Tuning the minimum direct gap of Si3SnO8 (Pmm2) by strain along [001] under uniaxial stress

For Si3SnO8 (Pmm2), the strain along [001] under uniaxial stress is sought at which the minimum direct gap equals 3.026 eV within a tolerance of 0.020 eV. The calculations use PBE in the unnamed code. At settings other than -2, -1, 0, +1 and +2 %, no runs could be done.

The first run, at 0 %, gives 3.087 eV. The value lies above the target. To establish the direction of change, a further run is made at -2 %, which yields 3.295 eV. A straight line through the last two runs reaches the target at about +0.6 %. The nearest available setting is +1 %, which gives 2.984 eV. The target of 3.026 eV falls between the results for 0 % and +1 %, two adjacent settings, and outside the tolerance of both. The result for +1 %, 2.984 eV, is the closer. Connecting the two results by a straight line gives about +0.6 % as the point where the target is reached.